Which of 9 crystals that contain silver has a density of states at the Fermi level of 0.62 states/eV per atom, within 0.01 states/eV per atom? The density of states at the Fermi level is calculated for one candidate at a time with PBEsol in VASP 6.6.1. All structures were taken after a relaxation with PBE. The mean atomic mass of each candidate is already known and listed below.

| candidate | mean atomic mass (u) |
|---|---|
| ScZn3Ag4 (Im-3m) | 84.1 |
| AgAuPd2 (C2/m) | 129.4 |
| Lu3ScAg4 (Im-3m) | 125.2 |
| Ag2Ru (antifluorite) | 105.6 |
| Ti2CuAg (P4mm) | 66.8 |
| ScCd3Ag4 (Im-3m) | 101.7 |
| Mg3ScAg4 (Im-3m) | 68.7 |
| Ag2O (CdI2 type) | 77.2 |
| AgHgPd2 (C2/m) | 130.3 |

Among crystals that contain silver, a higher mean atomic mass has mostly gone with a lower density of states at the Fermi level in earlier results, and the search uses this.

First comes Ag2Ru, whose density of states at the Fermi level is 0.43 states/eV per atom. Too low. The next candidate should have a lower mean atomic mass, so we take Ti2CuAg (66.8 u). Its result is 0.61 states/eV per atom. That settles the search: this crystal is the one wanted.